Search among crystals of space group I-42d for a given minimum direct gap

Among 9 crystals of space group I-42d, one with a minimum direct gap of 2.988 eV, within 0.200 eV, is sought. The minimum direct gap is obtained with HSE06 in VASP 6.6.1, one candidate per run. The calculations use geometries relaxed earlier with PBEsol.

The candidates and their known mean atomic mass are as follows.

\begin{tabular}{lr}
\hline
candidate & mean atomic mass (u) \\
\hline
GeS2 & 45.58 \\
MgCdS2 & 50.21 \\
In2AsP & 83.88 \\
SiO2 & 20.03 \\
SnO2 & 50.24 \\
ZnSnSb2 & 106.90 \\
GeO2 & 34.88 \\
ZnCdTe2 & 108.25 \\
Ga2AsP & 61.34 \\
\hline
\end{tabular}

The candidates are crystals of space group I-42d. For such crystals of space group I-42d, earlier results link a higher mean atomic mass with a smaller minimum direct gap in most cases. The choice relies on this link.

1. The first candidate is ZnSnSb2, with a minimum direct gap of 0.586 eV.
2. Below target. Next is Ga2AsP, chosen for its lower mean atomic mass (61.34 u), with the result 2.132 eV.
3. Joining the two most recent results by a straight line indicates a mean atomic mass of about 36.11 u. Among those left, GeO2 (34.88 u) lies nearest and gives 5.935 eV.
4. Fitting a straight line to the last two points gives a target mean atomic mass near 55.38 u. SnO2, with 50.24 u, is the nearest candidate left and gives 3.922 eV.

Result of the search: no match. To meet the target of 2.988 eV, the wanted crystal should have a mean atomic mass between 50.24 u and 61.34 u, judging from the computed values and the rule used to choose candidates. No untried candidate lies in this range. The best result was 2.132 eV, for Ga2AsP.